# CsW2N6 (Fd-3m): finding the pressure that gives a wanted mean nearest-neighbour distance

The question is which pressure gives CsW2N6 (Fd-3m) a mean nearest-neighbour distance of 2.130 Å, within 0.004 Å. It was answered by calculations with PET-MAD-S 1.6 in UPET. Bear in mind that we can only look at 0, 2.5, 5, 7.5 and 10 GPa, since those are the settings for which runs can be done here.

At 0 GPa, the starting point, the result is 2.158 Å. The value so far is too high. Since pressure usually brings the atoms closer together, the next setting to try is 5 GPa, which gives 2.122 Å. The target lies between the results at 0 GPa and 5 GPa, so the next run is at 2.5 GPa, between the two. It gives 2.141 Å. Here the available settings are simply too coarse. The target of 2.130 Å falls between neighbouring settings 2.5 GPa and 5 GPa, and neither result is within the tolerance. Interpolating in a straight line gives about 3.9 GPa. The closest actual result is 2.122 Å, for 5 GPa.